Target: volume per atom of TaNbC2 (P4/mmm) equal to 11.237 Å³, tolerance 0.020 Å³. Variable: pressure. Method: PET-OMat-S. Program: UPET. Runs are available only at the following settings: 0, 2.5, 5 and 10 GPa.

Starting at 0 GPa, the result is 11.327 Å³.

As pressure lowers the volume per atom, a value that is too high indicates on which side to continue. The next run uses 2.5 GPa and yields 11.234 Å³.

This value lies within the tolerance around the target of 11.237 Å³, so the search stops here.

An interpolated estimate for reaching exactly 11.237 Å³ is 2.42 GPa.